# Screening crystals that contain germanium for a target bulk modulus

Which of 13 crystals that contain germanium has a bulk modulus of 71.78 GPa, within 4.00 GPa? The bulk modulus is calculated for one candidate at a time, with PET-OMAD-S in UPET.

For each candidate, earlier calculations provide the mean nearest-neighbour distance. These values are given in the table.

```json
[
  {"candidate": "ZnBeGeSnP4", "structure": "I-4", "mean nearest-neighbour distance (Å)": 2.25},
  {"candidate": "Cd2SiGeAsP3", "structure": "P1", "mean nearest-neighbour distance (Å)": 2.35},
  {"candidate": "TaNb2WGe4", "structure": "R3m", "mean nearest-neighbour distance (Å)": 2.57},
  {"candidate": "Hf2NbWGe8", "structure": "Pmmm", "mean nearest-neighbour distance (Å)": 2.75},
  {"candidate": "Si3GeSn3", "structure": "Cm", "mean nearest-neighbour distance (Å)": 2.47},
  {"candidate": "CaGe2Sn", "structure": "P4/mmm", "mean nearest-neighbour distance (Å)": 3.09},
  {"candidate": "HfTiGe2", "structure": "R-3m", "mean nearest-neighbour distance (Å)": 2.59},
  {"candidate": "CsGeI3", "structure": "cubic perovskite", "mean nearest-neighbour distance (Å)": 3.16},
  {"candidate": "Ge7Pb5", "structure": "P3", "mean nearest-neighbour distance (Å)": 2.61},
  {"candidate": "CaMg7Ge4", "structure": "P-43m", "mean nearest-neighbour distance (Å)": 2.78},
  {"candidate": "Si3Ge4Pb", "structure": "P-43m", "mean nearest-neighbour distance (Å)": 2.45},
  {"candidate": "Mg2Ge", "structure": "antifluorite", "mean nearest-neighbour distance (Å)": 2.75},
  {"candidate": "Si6Ge5Sn", "structure": "Cm", "mean nearest-neighbour distance (Å)": 2.39}
]
```

For crystals that contain germanium, earlier results link the mean nearest-neighbour distance and the bulk modulus. A larger mean nearest-neighbour distance mostly means a lower bulk modulus. The choice of candidates follows this rule. Si3Ge4Pb is the first candidate. It gives 66.21 GPa. This is too low, so the next candidate has a smaller mean nearest-neighbour distance: Si6Ge5Sn, with 2.39 Å. It gives 71.88 GPa. This crystal meets the target. The search took two runs.